**Screening of crystals that contain hafnium for a target maximum zone-centre phonon frequency without LO shift**

Among 12 crystals that contain hafnium, one with a maximum zone-centre phonon frequency without LO shift of 976.5 cm⁻¹, within 20.0 cm⁻¹, is to be found. Candidates are calculated one at a time with PBE in VASP 6.6.1.

Known in advance for all candidates is the mean atomic mass, given in the following table.

| candidate | structure | mean atomic mass (u) |
|---|---|---|
| HfTa | P4/mmm | 179.7 |
| HfSi2O6 | C2 | 36.7 |
| HfTiSi4 | P2/c | 56.4 |
| HfTiO4 | Pmma | 48.4 |
| Zr2HfSiO8 | P-4m2 | 43.1 |
| HfTaC | P3m1 | 123.8 |
| Hf2In2O7 | C2/m | 63.5 |
| HfSi5N8 | R-3m | 30.8 |
| ZrHfCN | P3m1 | 73.9 |
| Sr2ZrHfO6 | P4/mmm | 54.1 |
| HfSi2SnO8 | Cmmm | 40.1 |
| Sr2ZrHfO6 | I4/m | 54.1 |

Previous results for crystals that contain hafnium indicate that a higher mean atomic mass mostly comes with a lower maximum zone-centre phonon frequency without LO shift. Candidates were chosen with this in mind.

For Hf2In2O7, taken first, the maximum zone-centre phonon frequency without LO shift is 887.5 cm⁻¹.

The value lies below the target. A lower mean atomic mass is therefore sought, and HfTiO4, at 48.4 u, gives 979.7 cm⁻¹.

This crystal meets the target. The search was completed in two runs.